**Cr2CdS4 (spinel): share of Cr replaced by Al for a specified net spin moment per atom**

For Cr2CdS4 (spinel), the share of Cr replaced by Al giving a net spin moment per atom of 0.54 μB, within 0.04 μB, is located through WC calculations in SIESTA. Geometries come from an earlier relaxation with PBE. The available settings are limited to 0, 25, 50 and 75 %. No other values can be run.

At 0 %, the result is 0.86 μB. The first run already used a setting at the end of the range, and its value came out too high. That leaves only the settings on one side of it, so the next run uses 25 %. It gives 0.64 μB. Continuing in the same direction to 50 % gives 0.43 μB. Look at 25 % and 50 %. No other setting lies between them. The target of 0.54 μB falls between their results. But both results miss the tolerance. So the search ends with 25 % as the closest, at 0.64 μB. Drawing a straight line between the two results gives about 37 %.